### Minimum direct gap of MgZnO2 (Cm) as a function of pressure

At which pressure does the minimum direct gap of MgZnO2 (Cm) reach 3.831 eV, within 0.010 eV? We answer this with mBJ calculations in VASP. The underlying crystal structures were obtained by relaxation with PBEsol. The accessible settings are restricted to 0, 3, 6 and 12 GPa.

The run at 0 GPa returns 3.777 eV. Since the first run used an end setting and fell short, the remaining candidates lie on one side only. The next run, at 3 GPa, gives 3.837 eV. This is within tolerance, and the search ends. By interpolation, the value 3.831 eV itself corresponds to about 2.70 GPa.